The task is to find, among 11 crystals that contain tellurium, a crystal whose volume per atom is 25.077 Å³ within 0.400 Å³. We use PBE+D3(BJ) in VASP 6.6.1 and calculate one candidate after the other. For every candidate, the mean atomic mass is known in advance. Here are the values:

| candidate | structure | mean atomic mass (u) |
|---|---|---|
| In2Sb2Te3S3 | Cm | 95.2 |
| ZrNbTeS3 | P3m1 | 68.0 |
| In8Te3Se3S2 | P3m1 | 100.1 |
| TiSnTe2S2 | Pm | 81.0 |
| YTaTe2Se2 | P-6m2 | 113.8 |
| LaCeTeI2 | R3m | 132.1 |
| MnBiSbTe4 | R3m | 128.0 |
| ScBi2SbTe6 | R3m | 135.0 |
| In8Te4Se3S | P3m1 | 106.1 |
| SnTeSe | P3m1 | 108.4 |
| Pt2Mo2Te3Se5 | P3m1 | 113.3 |

Earlier results tell us something useful here: among crystals that contain tellurium, the volume per atom is mostly larger when the mean atomic mass is higher. The choice of candidates follows this trend.

First we calculate In8Te3Se3S2 and obtain 30.800 Å³. We need a lower result, which points to a lower mean atomic mass. ZrNbTeS3, with 68.0 u, gives 21.163 Å³. A straight line through the last two results puts the target at a mean atomic mass of about 81.0 u. Of the remaining candidates, TiSnTe2S2 (81.0 u) comes nearest, and it gives 25.229 Å³. That is close enough to the target of 25.077 Å³, so the search ends with this crystal after three runs.